Task: find which of 14 crystals of space group P-1 has an effective hole mass of 1.2 mₑ, within 0.1 mₑ. The effective hole mass is calculated for one candidate at a time with PBE in CP2K. The table lists the band gap for each candidate, taken from earlier calculations.

```
candidate,band gap (eV)
Ba3Sn2B6O16,2.8
LaLuTa2O8,4.0
LuGaAg2O4,1.0
Al2SnO5,2.4
VBi2SbO8,1.2
HfSiGeSnO8,1.7
Sc2Al4GaInO12,2.1
ZrHfTi2O8,2.1
RbSb2S4,1.2
Zr2HfSnO8,2.3
Cs2Li2SiO4,3.8
LaYH2O4,4.0
Si2GeSnO8,1.9
ZrHfSn2O8,2.2
```

Among crystals of space group P-1, earlier results show that a larger band gap mostly goes with a larger effective hole mass. This guides the choice of candidates. ZrHfTi2O8 comes first and gives 2.7 mₑ. Since the value is too high, the next candidate is RbSb2S4, whose band gap is smaller (1.2 eV). Result: 1.2 mₑ. The crystal therefore meets the target 1.2 mₑ, which completes the search.